This search covers 9 crystals that contain titanium. The aim is a density of states near the Fermi level of 0.339 states/eV per atom, with a tolerance of 0.010 states/eV per atom, and the density of states near the Fermi level is computed with MS1 in VASP 6.6.1 for one candidate at a time. The crystal structures were relaxed beforehand with r2SCAN, a different method from the one used for these values.

To guide the choice, the table gives the mean atomic mass of every candidate, which we already have.

```
candidate,mean atomic mass (u)
Ti2TaSiC4 (P3m1),44.1
TiCoGe (P-62m),59.8
TiNiSiGe (Pmn2_1),51.8
TiCu (P4/nmm),55.7
Ti2VSiC4 (P3m1),27.9
HfTiIr6 (Fm-3m),172.5
Ti3WSi2Ge2 (Pmmm),66.1
Ti2WSiC4 (P3m1),44.5
Ti3TaSi2Ge2 (Pmmm),65.7
```

Within crystals that contain titanium, earlier results link a higher mean atomic mass to a higher density of states near the Fermi level in most cases. This relation shapes the choice of candidates.

We started with TiCoGe, which gives 0.463 states/eV per atom. That is too high, so the next candidate should have a lower mean atomic mass. We chose Ti2VSiC4, whose mean atomic mass is 27.9 u, and it gives 0.336 states/eV per atom. Ti2VSiC4 gives 0.336 states/eV per atom, which meets the target, so the search is complete after two runs.